## Search over share of Hf replaced by Sn for a chosen formation energy of ZrHf3Se8 (single layer)

A formation energy of -0.8106 eV/atom, within 0.0400 eV/atom, is targeted for ZrHf3Se8 (single layer) by varying the share of Hf replaced by Sn. All runs were made in MACE with MACE-MPA-0. Calculations can be carried out at 0, 33.3, 66.7 and 100 % only.

A first calculation was made at 100 %, giving -0.5708 eV/atom.

A result that is too high at the edge of the range leaves only one direction open. Accordingly, 66.7 % was chosen next, giving -0.8127 eV/atom. The result is close enough to the target of -0.8106 eV/atom, and two runs were needed in total.